Question: at which pressure does the mean nearest-neighbour distance of TiBiO3 (cubic perovskite) reach 2.149 Å, within 0.001 Å? We answer this with PBE calculations in VASP 6.6.1. Runs are only possible at 0, 2, 4 and 6 GPa.

Run 1 is at 4 GPa and gives 2.133 Å.

The search stands at a value that is too low. It is known that pressure usually brings the atoms closer together. Following that, the next setting is 0 GPa. It gives 2.149 Å.

The result falls within the tolerance. The search is done, with two runs in total.